Adjusting pressure to reach a target density in Ti (P6/mmm)

The aim is to find the pressure at which the density of Ti (P6/mmm) reaches 4.8 g/cm³, within 0.1 g/cm³, using CHGNet 0.3.0 calculations in the chgnet package. We can run the calculations at 0, 3, 6 and 12 GPa, and at no other settings.

A first run at 0 GPa comes out at 4.6 g/cm³. So far the result is too low. It is known that pressure raises the density. Following this, the search moves to 3 GPa and obtains 4.8 g/cm³. The search is complete after two runs, since the value meets the tolerance.